This search aims to identify, among 14 crystals that contain aluminium, one whose elastic constant C33 equals 259.4 GPa within 9.0 GPa. The elastic constant C33 of each candidate is computed individually with PBEsol in GPAW 26.7.0.

Values of the volume per atom from earlier calculations are available for all candidates and are collected below.

```json
[
  {"candidate": "AlCo2W (P4/mmm)", "volume per atom (Å³)": 11.992},
  {"candidate": "TiAl (P4/mmm)", "volume per atom (Å³)": 15.794},
  {"candidate": "AlInS3 (R32)", "volume per atom (Å³)": 19.453},
  {"candidate": "Al2InSbAs2 (I-4m2)", "volume per atom (Å³)": 26.573},
  {"candidate": "Al3P2N (P3m1)", "volume per atom (Å³)": 16.896},
  {"candidate": "TiAlWC (P-3m1)", "volume per atom (Å³)": 13.277},
  {"candidate": "Al2Pt (P4/mmm)", "volume per atom (Å³)": 17.460},
  {"candidate": "Al2NiCu (P4/mmm)", "volume per atom (Å³)": 12.323},
  {"candidate": "TiAl2Pt (P3m1)", "volume per atom (Å³)": 15.537},
  {"candidate": "AlBAs2 (P-4m2)", "volume per atom (Å³)": 18.041},
  {"candidate": "Al3BiSbAs (P3m1)", "volume per atom (Å³)": 27.863},
  {"candidate": "VAlC2 (P6_3mc)", "volume per atom (Å³)": 11.555},
  {"candidate": "LuAlIn2 (P4/mmm)", "volume per atom (Å³)": 21.218},
  {"candidate": "Al3As2P (I-4m2)", "volume per atom (Å³)": 22.118}
]
```

In earlier results for crystals that contain aluminium, the volumes per atom and elastic constants C33 mostly move in opposite directions: a larger volume per atom goes with a lower elastic constant C33. The search draws on this. The search starts with AlCo2W, for which the calculation gives 365.2 GPa. As the value is too high, a candidate with a larger volume per atom is selected, namely AlBAs2, with 18.041 Å³. Its result is 188.9 GPa. From the last two results, a straight line gives a volume per atom of about 15.622 Å³ as the estimate for the target. The candidate closest to it among those remaining is TiAl2Pt (15.537 Å³), for which the calculation gives 263.3 GPa. This crystal is therefore the one sought, and the search ends here.